Finding the strain along [100] under uniaxial stress that gives PtSi (Pnma) its target density

At which strain along [100] under uniaxial stress does the density of PtSi (Pnma) come to 12.348 g/cm³, within 0.007 g/cm³? We answer this with PBEsol runs in VASP 6.6.1. The setup allows runs at -1, 0, +1 and +2 % and at no other settings.

We begin with 0 %, which yields 12.442 g/cm³.

So far the value is too high, and stretching a crystal usually lowers its density. This points to +2 % as the next setting. It gives 12.352 g/cm³.

The value is close enough to 12.348 g/cm³, so the search closes after two runs.